The pressure at which PdTe2 (CdI2 type) attains a specified Fermi velocity

For PdTe2 (CdI2 type), the question is which pressure yields a Fermi velocity of 7.18 ×10⁵ m/s, within 0.06 ×10⁵ m/s. The answer is sought through SCAN calculations performed with VASP 6.6.1. Only the settings 0, 1.5, 3 and 6 GPa are accessible to the calculations.

A first calculation is made at 1.5 GPa, with the result 7.29 ×10⁵ m/s. Since the value is too high and the direction is not yet known, 0 GPa is tried next. The result is 7.01 ×10⁵ m/s. Although the target of 7.18 ×10⁵ m/s lies between the results for the neighbouring settings 0 GPa and 1.5 GPa, neither is within the tolerance. The closest result belongs to 1.5 GPa, namely 7.29 ×10⁵ m/s. By linear interpolation, the target would be reached at approximately 0.9 GPa.